Setting the volume per atom of SiC (R-3m) by varying the strain along [11-20] under uniaxial stress

Sought: the strain along [11-20] under uniaxial stress that brings the volume per atom of SiC (R-3m) to 11.66 Å³, within 0.01 Å³. Each run uses GFN1-xTB in tblite. Only the settings -1.6, -0.8, 0, +0.8 and +1.6 % are available for calculation, and no values in between can be run.

At -0.8 %, the first calculation gives 11.60 Å³. It is known that stretching a crystal usually gives it more volume. Because the current value is too low, the next run used +0.8 % and obtained 11.71 Å³. The last two runs, joined by a straight line, point to about +0.07 %. At 0 %, the nearest available setting, the result is 11.66 Å³. This is within the tolerance. The search is complete after three runs.